# Finding the share of N replaced by C at which TiN (rock salt) reaches a given density

At which share of N replaced by C does the density of TiN (rock salt) reach 5.443 g/cm³, within 0.030 g/cm³? PET-OMAD-S calculations in UPET 0.3.1 answer this. Calculations are available only at the following settings: 0, 33.3, 66.7 and 100 %.

The first run, at 66.7 %, gives 5.200 g/cm³.

A second run is needed to find the direction, since the value is too low. At 0 % it gives 5.536 g/cm³.

Drawing a straight line through the last two results puts the target near 18 %. At 33.3 %, the nearest setting, the value is 5.371 g/cm³.

The search ends without a setting that meets the target. The settings 0 % and 33.3 % are adjacent, and their results enclose 5.443 g/cm³, yet both lie outside the tolerance. Of the two, 33.3 % comes closest with 5.371 g/cm³. Interpolating linearly gives about 19 %.